We search 9 crystals that contain gallium for a mean nearest-neighbour distance of 2.6929 Å, within 0.0300 Å, calculating one candidate after another with LDA as implemented in CP2K 2026.2. For guidance, the table below gives the known mean atomic mass of every candidate.

| candidate | structure | mean atomic mass (u) |
|---|---|---|
| AlGa2SbAs2 | P3m1 | 73.01 |
| VGaGe2 | R3m | 66.48 |
| Ga3Te4 | Fd-3m | 102.80 |
| Al2Ga3N5 | R3m | 33.32 |
| Ga3BP3N | Cm | 40.86 |
| AlGa2In9N12 | P31m | 57.00 |
| ScAl2GaP4 | Pm | 36.57 |
| GaB3P2N2 | P3m1 | 24.01 |
| InGaZnO4 | R3m | 44.85 |

For crystals that contain gallium, a higher mean atomic mass has mostly gone along with a larger mean nearest-neighbour distance in earlier results. That trend guides which candidate to try. Starting with ScAl2GaP4, the calculation gives 2.3611 Å. With the result below the target, we try AlGa2In9N12, whose mean atomic mass of 57.00 u is higher. Its result is 2.0482 Å. This moves away from the target despite the rule of thumb, a reminder that the mean atomic mass is only a rough guide. We continue with AlGa2In9N12 set aside. With the result below the target, we try Ga3Te4, whose mean atomic mass of 102.80 u is higher. Its result is 2.6972 Å. It therefore matches the target of 2.6929 Å, and the search is complete.